The question is which of 11 gold-doped crystals that contain cadmium reaches a change in volume per atom of -1.13 %, within 0.07 %. Candidates are calculated one after another using PBEsol in VASP. Known distance to the site's neighbours of the candidates, taken from earlier calculations:

```
candidate,crystal structure,defect,mean distance to neighbours (Å)
Al2CdSe4,I-4,"Au-doped, cell of 35 atoms",2.56
MgZnCdO3,P2_1/m,"Au-doped, cell of 24 atoms",2.37
MgCd4O5,C2/m,"Au-doped, cell of 30 atoms",2.35
ZnCd3Te4,P-43m,"Au-doped, cell of 32 atoms",2.70
Zn2CdSeS2,P3m1,"Au-doped, cell of 24 atoms",2.49
MgCd3Se2S2,P3m1,"Au-doped, cell of 32 atoms",2.55
In2CdSe4,P-42m,"Au-doped, cell of 28 atoms",2.56
HgCdTe2,P3m1,"Au-doped, cell of 36 atoms",2.70
HgCdSe2,P3m1,"Au-doped, cell of 36 atoms",2.56
Cd,hcp,"Au-doped, cell of 36 atoms",3.05
Cd3HgS4,P-43m,"Au-doped, cell of 32 atoms",2.45
```

Earlier results for gold-doped crystals that contain cadmium show that those with a larger distance to the site's neighbours mostly have a smaller change in volume per atom. This guides the choice.

Starting with Au-doped ZnCd3Te4: 0.16 %.

The value lies above the target. A larger distance to the site's neighbours is called for, and Au-doped Cd, at 3.05 Å, gives -1.09 %.

The search ends here, with this crystal as the answer.